The formation energy of crystals of four elements and the search for a target value

Among 12 crystals of four elements, one with a formation energy of −2.9602 eV/atom, within 0.1000 eV/atom, is sought. Candidates are calculated one at a time with MACE-MPA-0 in MACE 0.3.16.

The table lists the volume per atom for each candidate, taken from earlier calculations.

```json
[
  {"candidate": "ScTaPb2O6", "structure": "Pmm2", "volume per atom (Å³)": 14.176},
  {"candidate": "Ag2Au3Pt4Sn3", "structure": "P-3m1", "volume per atom (Å³)": 18.462},
  {"candidate": "TaAlMoC", "structure": "P-6m2", "volume per atom (Å³)": 13.839},
  {"candidate": "La2ZnSiO6", "structure": "R-3", "volume per atom (Å³)": 11.593},
  {"candidate": "Mg2TiSnO6", "structure": "P4/mmm", "volume per atom (Å³)": 12.209},
  {"candidate": "YScAl2O6", "structure": "I-42m", "volume per atom (Å³)": 9.949},
  {"candidate": "Y3Al4InO12", "structure": "R3", "volume per atom (Å³)": 11.489},
  {"candidate": "CuAgIBr", "structure": "R3m", "volume per atom (Å³)": 29.604},
  {"candidate": "Ge4BiSb3Te10", "structure": "Pm", "volume per atom (Å³)": 32.776},
  {"candidate": "Zn3Pb3SeS5", "structure": "P3m1", "volume per atom (Å³)": 27.309},
  {"candidate": "In2AgAuPd2", "structure": "P3m1", "volume per atom (Å³)": 18.029},
  {"candidate": "SrCaZr2O6", "structure": "Cmmm", "volume per atom (Å³)": 14.059}
]
```

Among crystals of four elements, a larger volume per atom mostly goes with a higher formation energy, according to earlier results. The choice of candidate follows this. Calculated first, CuAgIBr gives a formation energy of −0.3885 eV/atom. That lies above the target. Choosing a smaller volume per atom leads to ScTaPb2O6, at 14.176 Å³, which gives −2.5129 eV/atom. The last two results, joined by a straight line, suggest a volume per atom of about 10.928 Å³. Among the remaining crystals, Y3Al4InO12 at 11.489 Å³ is closest. It gives −3.0220 eV/atom. This crystal is the one that was looked for, so the search ends here.